**Finding a crystal with a chosen volume per atom among crystals that contain thallium**

Which of these 13 crystals that contain thallium has a volume per atom of 16.710 Å³, to within 0.700 Å³? To find out, we calculate the volume per atom for one candidate at a time, using PBE in GPAW 26.7.0. To guide the search, we can use the mean atomic mass, which is known for all candidates. Here it is:

| candidate | structure | mean atomic mass (u) |
|---|---|---|
| Tl2BrCl | P4/mmm | 131.03 |
| KTlF4 | I4/mcm | 53.25 |
| TlMo3Te3 | P6_3/m | 125.00 |
| Cs2GaTlCl3F3 | R3m | 70.33 |
| AlTlAsP | R3m | 84.31 |
| TlH2F | P4/mmm | 56.35 |
| InTlTe2 | I4/mcm | 143.60 |
| NbTl3Se4 | I-43m | 127.74 |
| InTlCo2Cu2 | P-6m2 | 94.03 |
| ZnTl2Cl4 | P2_1 | 87.99 |
| AlTlH4 | P4/mmm | 39.23 |
| MgSc2Tl | Heusler | 79.65 |
| InTlPt | half-Heusler | 171.43 |

Earlier calculations on crystals that contain thallium show a trend that guides our choice: crystals of this kind with a higher mean atomic mass mostly have a larger volume per atom. To begin, we calculate InTlTe2 and obtain a volume per atom of 34.338 Å³. Since the value exceeds the target, the next candidate should have a lower mean atomic mass. The calculation for AlTlH4, whose mean atomic mass is 39.23 u, gives 12.369 Å³. Joining the last two results with a straight line points to a mean atomic mass near 59.85 u. We choose TlH2F, whose mean atomic mass of 56.35 u is closest, and get 16.920 Å³. This lies close enough to 16.710 Å³, so the search ends with this crystal after three runs.